Calculations with PBE+D3(BJ) in the unnamed code are used to find the biaxial strain in the (001) plane that brings the volume per atom of Cu2WS4 (P-42m) to 20.1 Å³, within 0.1 Å³. Calculations can be done at -3, -1.5, 0, +1.5 and +3 % and at no other setting.

Starting at 0 %, the result is 20.9 Å³. It is known that stretching a crystal usually gives it more volume. With the current value too high, the search continues at −1.5 %, which yields 20.5 Å³. A straight line through the two latest results crosses the target near −3.0 %. The closest available setting is −3 %, and it yields 20.1 Å³. This agrees with 20.1 Å³ to within the tolerance, and the search is complete.